The question here is at which biaxial strain in the (100) plane the effective hole mass of WMo3Se3S5 (Cm) reaches 0.71 mₑ, within 0.01 mₑ, and we answer it with PBE+D3(BJ) calculations in the unnamed plane-wave code. We're limited here, because the only settings available for a run are 0, +0.8, +1.6 and +2.4 %.

First we try 0 %. That gives 0.78 mₑ.

The first run lay at the limit of the available settings, and its value is too high. Of the settings left, +0.8 % is taken next. The result is 0.74 mₑ.

A straight line through the last two runs reaches the target at about +1.40 %. The nearest setting we can use is +1.6 %, and it gives 0.70 mₑ.

That result is within the tolerance, and the search ends.